The aim here is to find the thickness of a film with (100) faces at which GeO2 (rutile) has an electron affinity of 6.56 eV, within 0.03 eV. The calculations use LDA in SIESTA. For the structures, we relied on a prior relaxation with PBEsol. Runs exist for 4.4, 8.9, 13.3 and 17.7 Å and for no other settings.

A first calculation at 13.3 Å comes out at 6.70 eV. This is too high. A single run can't tell us which way to move, so the next run is at 8.9 Å, giving 6.54 eV. That counts as a match for the target, and the search ends here after two runs.